The question is at which thickness of a film with (001) faces the minimum direct gap of CaSe (rock salt) reaches 3.662 eV, within 0.020 eV, and HSE06@PBE calculations in GPAW 26.7.0 are used to find it. Before these calculations, all structures had been relaxed with r2SCAN. Keep in mind that the available settings are limited to 5.9, 8.8, 11.8 and 14.7 Å.

The first run, at 11.8 Å, gives 3.366 eV.

That is too low, and since a single run does not show which way to go, a second run was made at 14.7 Å, giving 3.317 eV.

The direction was wrong, so the search turns around to 8.8 Å, where the result is 3.440 eV.

The last step went the right way but not far enough, so the next run is further on at 5.9 Å, giving 3.659 eV.

That falls within the tolerance, so no further runs are needed.